Target: mean nearest-neighbour distance of Ta2Nb2CN3 (P4/mmm) equal to 2.218 Å, tolerance 0.001 Å. Variable: pressure. Method: PET-OMat-S. Program: UPET 0.3.1. Runs are available only at the following settings: 0, 2, 4, 6 and 8 GPa.

First run: setting 0 GPa, result 2.222 Å. As pressure usually brings the atoms closer together, a value that is too high indicates on which side to continue. The next run uses 2 GPa and yields 2.218 Å. The search is terminated: the tolerance is satisfied after two runs.